## Determination of the biaxial strain in the (0001) plane required for a given mean nearest-neighbour distance of SiGe2Sn (R3m)

We determine the biaxial strain in the (0001) plane for which the mean nearest-neighbour distance of SiGe2Sn (R3m) comes to 2.4716 Å, within 0.0010 Å, by a sequence of calculations with LDA in VASP. At settings other than -0.8, 0, +0.8 and +1.6 %, no runs could be done.

Starting at 0 %, one obtains 2.4583 Å. It is known that stretching a crystal usually moves its atoms apart. With the current value too low, the search therefore moves to +0.8 %, where the result is 2.4648 Å. By a linear estimate based on the last two runs, the target lies at about +1.64 %. The next run is therefore at +1.6 %, with the result 2.4715 Å. Since this value satisfies the tolerance, the search terminates after three runs.